# ScGa3In2N6 (Cm): setting the effective hole mass by share of Ga replaced by Al

Search log for ScGa3In2N6 (Cm): which share of Ga replaced by Al gives an effective hole mass of 1.11 mₑ, with a tolerance of 0.03 mₑ? Each point is a PW91 calculation in SIESTA. Structures were relaxed beforehand with PBE. Available settings for the runs: 0, 33.3, 66.7 and 100 %, and no others.

Starting point 33.3 % yields 0.51 mₑ.

This falls short of the target, but a single result does not fix the direction, so the second calculation is placed at 100 %. It comes out at 1.11 mₑ. That is within tolerance, so the search stops here.